## Target ionisation energy of Al2PN (P3m1) and the corresponding thickness of a film with (11-20) faces

At what thickness of a film with (11-20) faces does Al2PN (P3m1) have an ionisation energy of 5.49 eV, within 0.02 eV? This is determined by calculation, using HSE06 in VASP. Relaxed structures from PBE served as the starting point for these calculations. Calculations can only be run at the following settings: 5.2, 7, 8.7 and 10.5 Å.

Starting at 5.2 Å, the value obtained is 5.90 eV. Because the first setting was at the edge of the range and its value was too high, the remaining settings all lie in one direction. 8.7 Å follows and returns 5.54 eV. The last step went the right way but not far enough, so the next run was at 10.5 Å. It gives 5.50 eV. The value falls within tolerance, which concludes the search after three runs.